The task is to find the share of In replaced by Ga at which InP (zinc blende) has a lattice parameter a of 5.820 Å, to within 0.020 Å. Calculations with PBEsol, performed in VASP 6.6.1, provide the answer. The setup permits calculations at 0, 25, 50, 75 and 100 %, and no other values can be chosen.

The run at 25 % serves as a starting point and gives 5.767 Å. This lies below the target. A second run at 0 % is needed to establish the direction, and it gives 5.879 Å. The results for the neighbouring settings 0 % and 25 % enclose the target of 5.820 Å, but both miss the tolerance. Of the two, 25 % is closer, at 5.767 Å. A linear fit between them suggests that the target would be met at about 13 %.